Strain along [010] under uniaxial stress as a handle on the volume per atom of In2Ag5Au (C222)

The goal is to find the strain along [010] under uniaxial stress at which the volume per atom for In2Ag5Au (C222) comes to 17.717 Å³, within 0.005 Å³. I ran PBEsol calculations in VASP at several settings. We can only run at -1.6, -0.8, 0, +0.8 and +1.6 %, which means the closest match among those is the best we can report.

Starting at 0 %, the result is 17.744 Å³. The value so far is too high. Since stretching a crystal usually gives it more volume, the next setting to try is -0.8 %, which gave 17.718 Å³. That's within the tolerance, so the search is done.